This search looks for the biaxial strain in the (0001) plane at which Te (P3_121) reaches a volume per atom of 37.1 Å³, within 0.1 Å³. I ran the calculations with r2SCAN in GPAW. In this setup, runs are possible only at -1, 0, +1 and +2 %.

The first run, at 0 %, gave 36.0 Å³. The last value was too low. Because stretching a crystal usually gives it more volume, I chose +1 % for the next run, and it gave 36.5 Å³. A straight line through the last two runs reaches the target at about +2.2 %. The nearest available setting is +2 %, which gave 37.1 Å³. The result lies within the tolerance of the target, so no further runs are needed.